Target band gap of Ga5In2P7 (R3m): search over biaxial strain in the (0001) plane

Which biaxial strain in the (0001) plane gives Ga5In2P7 (R3m) a band gap of 0.574 eV, within 0.007 eV? This is determined with LDA in CP2K 2026.2. All calculations used structures relaxed earlier with PBE. No settings other than -1.5, -0.75, 0, +0.75 and +1.5 % are available for runs.

At 0 % the result is 0.544 eV. The result lies below the target, and a single run gives no direction. The run at -1.5 % gives 0.597 eV.

By a straight line through the last two runs, the target lies near -0.85 %. At -0.75 %, the nearest available setting, the result is 0.576 eV. The result is within the tolerance, and the search stops.